Search over share of Cl replaced by I for a chosen lattice parameter c of BaCl2 (Pnma)

The target was a lattice parameter c of 10.487 Å for BaCl2 (Pnma), within 0.060 Å, reached by varying the share of Cl replaced by I. The calculations used LDA in the unnamed code. Runs were possible only at 0, 12.5, 87.5 and 100 %.

At 87.5 %, the first run gave 10.233 Å.

The value was below the target. With a single run the direction was unknown, so a second run followed at 0 %, giving 9.221 Å.

The direction was wrong, so the search turned to 100 %, which gave 10.447 Å.

The tolerance was met at this point, and the search for 10.487 Å was complete.